The task is to find, among 12 crystals of space group Cm, a crystal whose effective hole mass lies within 0.1 mₑ of 0.7 mₑ. Candidates are calculated one after the other with PBE+D3(BJ) in VASP 6.6.1.

The following table lists the minimum direct gap of each candidate, taken from earlier calculations.

| candidate | minimum direct gap (eV) |
|---|---|
| WMo3Se2S6 | 1.36 |
| Ta2PdBr3N3 | 0.91 |
| GaIn3Se4 | 0.31 |
| ZrHf3SeS7 | 0.68 |
| W4TeSe7 | 1.11 |
| Ga5In3Se8 | 0.51 |
| CdSnO2 | 0.87 |
| Y2Bi2Te3Se3 | 0.91 |
| WMoO4 | 1.37 |
| In8Se7S | 0.33 |
| Hf5Se7S3 | 0.56 |
| SiGeP2 | 0.38 |

The search is guided by earlier results for crystals of space group Cm, in which those with a larger minimum direct gap mostly also have a larger effective hole mass.

W4TeSe7 is calculated first. Its effective hole mass is 0.9 mₑ. The result is too high. Turning to a smaller minimum direct gap, the next candidate is CdSnO2 (0.87 eV), which gives 0.3 mₑ. The result lies below the target. The next candidate therefore has a larger minimum direct gap: Ta2PdBr3N3, at 0.91 eV, which gives 0.7 mₑ. This crystal is the one that was looked for, and the search ends after three runs.